This record asks which of 8 crystals that contain ruthenium has a transverse speed of sound of 2.333 km/s, to within 0.080 km/s. The transverse speed of sound is calculated for one candidate at a time with MACE-MPA-0 in MACE 0.3.16.

The table below lists the volume per atom of each candidate, taken from earlier calculations.

<table>
<tr><th>candidate</th><th>volume per atom (Å³)</th></tr>
<tr><td>IrRu5 (R32)</td><td>13.969</td></tr>
<tr><td>Co2PdRu2Si10 (R3m)</td><td>14.480</td></tr>
<tr><td>Co3PdRuSi10 (Imm2)</td><td>13.987</td></tr>
<tr><td>Ru3O8 (Cmmm)</td><td>11.217</td></tr>
<tr><td>Al2CoRu (I4_1/amd)</td><td>12.702</td></tr>
<tr><td>CoNiPtRu (Pmmm)</td><td>12.992</td></tr>
<tr><td>Ru5Si2Ge (P2/m)</td><td>13.445</td></tr>
<tr><td>Ba2LaRuO6 (R-3)</td><td>16.119</td></tr>
</table>

Among crystals that contain ruthenium, a larger volume per atom has mostly gone with a lower transverse speed of sound in earlier results. The search used this as a guide. A first calculation for IrRu5 returns 4.028 km/s. The value is above the target, so Ba2LaRuO6 is chosen for its larger volume per atom of 16.119 Å³. Its result is 2.152 km/s. With the result too low, the next choice is Co2PdRu2Si10, which has a smaller volume per atom (14.480 Å³). The calculation gives 2.080 km/s. Against expectation, Co2PdRu2Si10 took the result away from the target. Clearly more than volume per atom is involved. The search proceeds with the remaining candidates. As the result falls short of the target, the next candidate has a smaller volume per atom. Co3PdRuSi10 (13.987 Å³) yields 2.300 km/s. That matches 2.333 km/s closely enough, so the search stops after four runs.